The task here is to find the biaxial strain in the (0001) plane at which NbWSeS3 (P3m1) has a density of 6.613 g/cm³, allowing 0.030 g/cm³ either way. The calculations use PBE+D3(BJ) in GPAW. For this question, I am limited to -2.4, -1.2, 0, +1.2 and +2.4 %.

A run at 0 % comes first, and it yields 6.744 g/cm³.
My result is too high at this point. Since stretching a crystal usually lowers its density, the next setting should be +1.2 %. It gives 6.609 g/cm³.
This is within the tolerance, so the search ends here.